At which biaxial strain in the (0001) plane does the volume per atom of ZnCdO2 (P3m1) reach 14.022 Å³, within 0.030 Å³? Calculations with PET-OMAD-S in UPET answer this. The available runs use -2.4, -1.2, 0, +1.2 and +2.4 %, and nothing lies in between.

Starting at 0 %, we find 13.847 Å³. So far the value is too low. We know that stretching a crystal usually gives it more volume. This points to +1.2 % as the next setting, and it yields 14.025 Å³.

This meets the target of 14.022 Å³ within the tolerance, after two runs in total. Between the runs, the value would equal 14.022 Å³ exactly at about +1.18 %.